The question considered is which biaxial strain in the (001) plane brings the volume per atom of Ni6SiGe (P4/mmm) to 10.575 Å³, with a tolerance of 0.020 Å³. It is answered by PBEsol calculations in VASP. Calculations are available only at the following settings: -2, -1, 0, +1 and +2 %.

Starting at −2 %, the value obtained is 10.456 Å³.

As stretching a crystal usually gives it more volume, and the value obtained so far was too low, the search continued with −1 %. The result was 10.563 Å³.

This value lies within the tolerance of the target, and the search stops after two runs.